Surface energy as a selection criterion for films that contain thorium

From a set of 8 films that contain thorium, a crystal with a surface energy of 1.241 J/m² is sought, with a tolerance of 0.050 J/m². The surface energy is computed for one candidate at a time using PBEsol in the unnamed code. The following table gives the mean nearest-neighbour distance of each candidate, taken from previous calculations.

```
candidate,crystal structure,film,mean nearest-neighbour distance (Å)
ThMn2Ge2(100),I4/mmm,8.0 Å,2.5054
ThFe2Si2(100),I4/mmm,6.0 Å,2.4025
ThCd2(11-20),P6/mmm,10.0 Å,3.0289
Th2CoN3(100),Immm,3.5 Å,2.0377
ThRhSi3(100),I4mm,8.5 Å,2.4917
ThSi2(110),I4_1/amd,7.2 Å,2.6062
ThReB4(010),Cmmm,9.5 Å,2.0134
ThGe2(001),Cmcm,6.0 Å,2.7127
```

In earlier results for films that contain thorium, those with a larger mean nearest-neighbour distance have mostly shown a lower surface energy. The search makes use of this relation when selecting candidates.

1. The first calculation is carried out for ThReB4(010) and yields a surface energy of 2.587 J/m².
2. The value lies above the target. The search therefore moves to ThGe2(001), whose mean nearest-neighbour distance of 2.7127 Å is larger, and obtains 1.262 J/m².

This crystal is therefore the one sought, and the search ends after two runs.